This section determines the share of C replaced by N that brings the mean nearest-neighbour distance of NbC (rock salt) to 2.2018 Å, to within 0.0010 Å, using PBEsol as implemented in the unnamed code. Calculations are available only at the settings 0, 25, 50, 75 and 100 %.

The initial run is made at 75 % and gives 2.1989 Å.

The value is below the target, and one result alone does not indicate the direction to go. A second run at 25 % gives 2.2160 Å.

Because one of the runs at 25 % and 75 % is above the target and the other below it, the search continues at 50 %, between them, where the result is 2.2053 Å.

The search ends without a suitable setting. The target of 2.2018 Å falls between the results for the neighbouring settings 50 % and 75 %, yet both lie outside the tolerance. The nearest result is that of 75 %, at 2.1989 Å, and linear interpolation places the target at about 64 %.